**Selecting among crystals with the fluorite structure by their density of states near the Fermi level**

The question here is which of 12 crystals with the fluorite structure has a density of states near the Fermi level of 1.23 states/eV per atom to within 0.04 states/eV per atom. We calculate the density of states near the Fermi level candidate by candidate with revPBE, using FLEUR MaX-R8.1. The geometries used throughout were relaxed beforehand with PBE, a different method from the one used for the properties.

For guidance we list the known mean atomic mass of each candidate:

| candidate | mean atomic mass (u) |
|---|---|
| IrO2 | 75 |
| RuSi2 | 52 |
| TiSi2 | 35 |
| RhMo2 | 98 |
| AlMo2 | 73 |
| NiPt2 | 150 |
| LuH2 | 59 |
| CoMo2 | 84 |
| MnSi2 | 37 |
| NiSi2 | 38 |
| CoSi2 | 38 |
| RuMo2 | 98 |

Earlier results for crystals with the fluorite structure show that those with a higher mean atomic mass mostly have a higher density of states near the Fermi level, and we use this to guide the choice among them. First in line is RhMo2. Its density of states near the Fermi level is 1.18 states/eV per atom. Since the value is too low, the next candidate should have a higher mean atomic mass. We chose NiPt2, with 150 u, and found 1.23 states/eV per atom. This is close enough to 1.23 states/eV per atom to satisfy the tolerance, and we take this crystal as the result.